Selecting from tin-doped crystals by substitution energy

Among 14 tin-doped crystals, the search looks for a substitution energy of 0.905 eV, within 0.200 eV. Each candidate is calculated in turn with PBEsol in VASP 6.6.1. Known change in volume per atom of the candidates, from earlier calculations, is listed below.

```
candidate   crystal structure                                                             defect  change in volume (%)
InGaZnO4                  R3m                                         Sn-doped, cell of 28 atoms                 3.676
Ga3InN4                  P3m1                                         Sn-doped, cell of 32 atoms                 2.411
Zr2CuSb3                P-4m2                                         Sn-doped, cell of 24 atoms                 0.205
CaCd2P2                 P-3m1                                         Sn-doped, cell of 30 atoms                 2.177
HfWO4                    Cmmm                                         Sn-doped, cell of 24 atoms                 2.078
InPd                     R-3m                                         Sn-doped, cell of 32 atoms                 0.147
Zn2SiO4                 I-42d                                         Sn-doped, cell of 28 atoms                 4.209
K2BaMgP2O8              P-3m1                                         Sn-doped, cell of 42 atoms                 4.576
Al2SbAs                  P3m1                                         Sn-doped, cell of 36 atoms                 1.287
CaLiSb                 P4/nmm  Sn-doped, +1% biaxial strain in the (001) plane, cell of 24 atoms                 0.617
Zr2HfCN2                 P3m1                                         Sn-doped, cell of 24 atoms                 2.008
Cr3Si                   Pm-3n                                         Sn-doped, cell of 32 atoms                 2.436
Al3In3AsP5               P3m1                                         Sn-doped, cell of 48 atoms                 0.253
Al2AsP                  P-4m2                                         Sn-doped, cell of 32 atoms                 2.377
```

Earlier results for tin-doped crystals show that those with a larger change in volume per atom mostly have a higher substitution energy. This guides the choice here. For Sn-doped Zr2CuSb3, the first candidate, the result is 0.658 eV. Too low, so next is Sn-doped Al3In3AsP5, with its larger change in volume per atom (0.253 %). It comes out at 0.889 eV. This crystal is the one looked for, found after two runs.